A target volume per atom among crystals of four elements

Which of 8 crystals of four elements has a volume per atom of 16.9 Å³, within 0.8 Å³? We calculate the volume per atom with PBE in VASP, one candidate after another. The table below lists the known mean atomic mass of every candidate.

```
candidate   structure  mean atomic mass (u)
RbNaTa4O12      F-43m                    57
Cs2TiWI6        P-3m1                   126
Ga7As3PN3         R3m                    56
ZnCdHgTe3        Imm2                   127
Ho2Y3AlFe5       Cmcm                    82
KSrAl7Ge         P4mm                    39
Mg3SiSn2N6       P31m                    35
Sc2SnPbO6         R-3                    51
```

Among crystals of four elements, a higher mean atomic mass mostly goes with a larger volume per atom, according to earlier results. The search uses this to pick the next candidate. The first candidate is ZnCdHgTe3, and its volume per atom comes out as 34.1 Å³. Since the result is too high, the next candidate has a lower mean atomic mass. We choose RbNaTa4O12 (57 u) and obtain 16.4 Å³. The result matches the target within the tolerance, which identifies this crystal as the one sought.